## Tuning the pressure of Te (bcc) by volume per atom

The task is to locate the volume per atom at which Te (bcc) reaches a pressure of 8.7 GPa, with a tolerance of 0.6 GPa. Calculations were done with RPBE in VASP 6.6.1. Runs are available only at 25.747, 26.917, 28.088, 29.258 and 31.599 Å³.

First, at 31.599 Å³: -3.3 GPa. The value so far is too low. Since a smaller volume means a higher pressure, the next run moves to 28.088 Å³, which gives 2.1 GPa.

The trend is right but the step was too small, so 26.917 Å³ was tried next, giving 4.9 GPa. On a linear estimate the target lies at about 25.3 Å³. Running at the nearest available setting, 25.747 Å³, yields 8.5 GPa. Since this is within tolerance, the search ends after four runs.